We seek, among 9 crystals that contain antimony, a crystal whose band gap equals 0.6 eV to within 0.1 eV, calculating the band gap of each candidate in turn with FLEUR using LDA. All crystals were first relaxed at the HSE06 level, and these structures were then used throughout.

The following table records the mean atomic mass, already known for every candidate.

| candidate | structure | mean atomic mass (u) |
|---|---|---|
| InSbF6 | R-3 | 44 |
| Na2LiSb | Heusler | 44 |
| GaAlSb2 | P3m1 | 85 |
| GaSb | zinc blende | 96 |
| BaSr2CaSb2O | I4mm | 87 |
| Na3Sb | Fm-3m | 48 |
| BaSrScSbO6 | R3 | 49 |
| B2SbAs | Cm | 55 |
| SrCa2SbN | P4/mmm | 61 |

Among crystals that contain antimony, earlier results indicate that a higher mean atomic mass mostly goes together with a smaller band gap, which served as a guide in selecting the next candidate.

1. The first calculation, for GaAlSb2, returns 0.1 eV.
2. Because the last value is too low, B2SbAs is chosen next for its lower mean atomic mass of 55 u, yielding 0.6 eV.

As this result meets the target within the tolerance, this crystal is the one being looked for, and the search was complete after two runs.